Which of 13 films that contain gallium has a band gap of 1.76 eV, within 0.09 eV? The band gap is calculated with PBEsol in Quantum ESPRESSO, one candidate at a time. Here is the mean nearest-neighbour distance for each candidate, taken from earlier calculations.

```
candidate        crystal structure    film  mean nearest-neighbour distance (Å)
GaAlN2(110)                 P4/mmm  14.5 Å                               2.0538
Al2GaP3(010)                  Imm2   5.8 Å                               2.3417
AlGaInP3(11-20)               P3m1   7.9 Å                               2.3645
ScGaN2(010)                 Pmc2_1  17.8 Å                               1.9764
Li2GaRh(110)                 F-43m   4.2 Å                               2.4918
AlGaIn2P4(010)                  Cm   4.0 Å                               2.3452
Zr2GaSb(010)                  Amm2   7.7 Å                               2.7776
GaIn4AsP4(010)                  Cm   4.1 Å                               2.4274
Sc5GaN6(010)                  C2/m  14.1 Å                               2.1270
AlGa2As2N(100)                Imm2   5.6 Å                               2.1754
AlGa2N3(010)                  Imm2  18.9 Å                               1.8962
Li2GaPTe(110)               P4/mmm   5.0 Å                               2.5289
LaGaO3(11-20)                 R-3c   5.5 Å                               2.0005
```

Earlier results for films that contain gallium show that those with a larger mean nearest-neighbour distance mostly have a smaller band gap, which helps guide the choice.

The search opens with Li2GaPTe(110), and the result is 0.00 eV. Below target. Next is GaAlN2(110), chosen for its smaller mean nearest-neighbour distance (2.0538 Å), and it gives 0.74 eV. The result is below the target. Moving to a smaller mean nearest-neighbour distance, we try AlGa2N3(010) (1.8962 Å), which gives 2.15 eV. Joining the last two results with a straight line suggests a mean nearest-neighbour distance near 1.9398 Å. Among those left, ScGaN2(010) is nearest with 1.9764 Å. It comes out at 1.76 eV. That is a match, which ends the search after four runs.